For a set of 11 crystals of four elements, a candidate with a band gap of 6.56 eV, within 0.20 eV, was sought. The calculations were performed with VASP and G0W0@HSE06, one candidate at a time. The atomic positions and cell parameters had been optimized with HSE06 before these calculations were performed.

The candidates are listed below together with their known mean atomic mass.

```
candidate	structure	mean atomic mass (u)
Ca2Ti2S3O3	Fmm2	32.01
Zr2TiSiO8	Cmm2	32.20
CdAg2SnS4	Pmn2_1	71.89
BaCaSn2O6	P4/mmm	51.08
La2MgHfO6	R-3	57.66
Na3LiC2O6	P-6m2	16.33
Sr2ZrSnO6	P4/mmm	48.12
NaLi3C2O6	P-3m1	13.65
MgZn3C4N8	R-3m	23.78
Li8ZrSnO8	Amm2	21.86
CdAg2GeS4	Pmn2_1	66.13
```

The choice of the next candidate was based on earlier results for crystals of four elements, according to which a higher mean atomic mass is mostly accompanied by a smaller band gap.

A value of 2.28 eV was obtained for the first candidate, Ca2Ti2S3O3. A crystal with a lower mean atomic mass was required, since the result was too low. For NaLi3C2O6, with 13.65 u, the calculation yielded 6.42 eV. This crystal is therefore the one that was sought, and the search was ended.